## Setting the pressure to reach a target mean nearest-neighbour distance in Ta4Co6CuRh (Cm)

Using PBEsol in the unnamed plane-wave code, we searched for the pressure at which Ta4Co6CuRh (Cm) has a mean nearest-neighbour distance of 2.4617 Å, within 0.0007 Å. Only 0, 1.5, 3 and 4.5 GPa are available as settings for the runs.

The first run, at 0 GPa, gives 2.4674 Å.

The current result is too high. Because pressure usually brings the atoms closer together, the search moved to 1.5 GPa, which gave 2.4638 Å.

From a straight line through the last two results, the target lies at about 2.4 GPa. At 3 GPa, the closest setting, the value is 2.4603 Å.

1.5 GPa and 3 GPa are adjacent settings, and the target of 2.4617 Å falls between their results. Neither result lies within the tolerance. The search therefore ends without a match. The nearest result is 2.4603 Å, from 3 GPa. By linear interpolation, the target would be reached near 2.4 GPa.